This section determines, by mBJ calculations in VASP, the biaxial strain in the (001) plane that brings the minimum direct gap of TiSiO4 (Pmmm) to 2.241 eV within 0.006 eV. Structures: relaxed with PBEsol prior to these calculations. The set of permitted settings is restricted to -3, -2, -1 and 0 %.

At 0 % the calculation yields 2.309 eV. With -2 %, the next run gives 2.238 eV. This setting was chosen because the first run, made at the outermost available setting, gave a value above the target, which leaves settings on one side only. With this result the target of 2.241 eV is reached within the tolerance, and the search stops.